Question: which of 11 crystals that contain sulfur has an elastic constant C13 of 51.73 GPa, within 1.00 GPa? We calculate the elastic constant C13 one candidate at a time, using PET-OMat-S in UPET. Earlier calculations cover the volume per atom of each candidate. The values are collected in this table.

| candidate | volume per atom (Å³) |
|---|---|
| ZnCd3SeS3 (P3m1) | 25.54 |
| Cu2PbS2 (I4/mmm) | 18.13 |
| Zn6Te2Se3S (P3m1) | 24.98 |
| Hg2SeS (R-3m) | 23.09 |
| In2SN (R-3m) | 17.48 |
| Cd2HgSeS2 (P3m1) | 27.64 |
| Na6ZnSe3S (P6_3mc) | 24.41 |
| KIrS2 (P-3m1) | 20.77 |
| Zn5Te4S (R3m) | 27.64 |
| Cd4Se3S (P3m1) | 28.94 |
| Zn5Hg2Te6S (R3m) | 30.17 |

Earlier results for crystals that contain sulfur show a trend. Those with a larger volume per atom mostly have a lower elastic constant C13. We use this to guide the choice.

We start with Na6ZnSe3S. The result is 16.78 GPa. The result is below the target. The next candidate should have a smaller volume per atom. We take In2SN, whose volume per atom is 17.48 Å³, and get 56.49 GPa. A straight line through the last two results puts the target at a volume per atom of about 18.31 Å³. Of the remaining candidates, Cu2PbS2 comes nearest (18.13 Å³). It gives 51.67 GPa. This crystal matches the target within the tolerance. The search is done.